# Tuning the density of AlInCdO4 (Imma) by means of the biaxial strain in the (001) plane

The aim here is to find the biaxial strain in the (001) plane at which AlInCdO4 (Imma) has a density of 5.951 g/cm³, within 0.010 g/cm³, using MACE-MPA-0 calculations in MACE. No intermediate settings are available, as runs are limited to 0, +1.5, +3 and +4.5 %.

The first run, at +3 %, gives 5.891 g/cm³. At this point the result is too low. It is known that stretching a crystal usually lowers its density, so the search moves to +1.5 %, obtaining 5.956 g/cm³. That is within the tolerance of the target value, and no further runs are needed.